Target: a volume per atom of 26.3 Å³, tolerance 0.7 Å³, among 12 crystals of space group P6/mmm. The calculations use PBE in the unnamed plane-wave code and treat one candidate at a time.

The mean atomic mass of every candidate is already known:

| candidate | mean atomic mass (u) |
|---|---|
| Sr3Ti2O3 | 50.82 |
| B4Cl3 | 21.37 |
| ScH5 | 8.33 |
| NbAl2B3 | 29.88 |
| Cu4WS4 | 62.92 |
| Hf3Ta2O | 152.23 |
| Ge4P | 64.30 |
| Li5Ru2 | 33.83 |
| TaMn2N3 | 55.47 |
| TaO5 | 43.49 |
| AlSe | 52.98 |
| KSr3Mg | 65.25 |

Earlier results on crystals of space group P6/mmm guide the selection. Where the mean atomic mass is higher, the volume per atom is mostly larger as well.

The search begins with TaMn2N3, whose volume per atom is 13.0 Å³.

The result falls short of the target. We move to a higher mean atomic mass and pick KSr3Mg (65.25 u), which gives 72.8 Å³.

Since the value is too high, we choose Cu4WS4, whose mean atomic mass is lower at 62.92 u. Its result is 20.8 Å³.

That is too low, so the next candidate has a higher mean atomic mass: Ge4P, at 64.30 u. It gives 26.1 Å³.

This crystal meets the target of 26.3 Å³. The search ends after four runs.